For Si3Ge3N8 (Cc), we want a density of 4.25 g/cm³ (within 0.02 g/cm³) and ask which pressure gives it. Calculations with MACE-MPA-0 in MACE were used to find out. Our choice was restricted to the settings we could actually run, which were 0, 5, 10 and 20 GPa.

The run at 0 GPa comes out at 4.21 g/cm³. So far the value is too low. We know that pressure raises the density, so the next step was 10 GPa, which gave 4.43 g/cm³. The target lies between the results at 0 GPa and 10 GPa, so we tried 5 GPa, which lies between them. It gives 4.32 g/cm³. We could not find a setting that hits 4.25 g/cm³ within the tolerance. It sits between the results of the neighbouring settings 0 GPa and 5 GPa. Of these, 0 GPa comes closest with 4.21 g/cm³. Drawing a straight line between them suggests the target would be reached at about 1.8 GPa.

The table that follows gives each of these runs in the order they were performed.

```
pressure (GPa)  density (g/cm³)
0                          4.21
10                         4.43
5                          4.32
```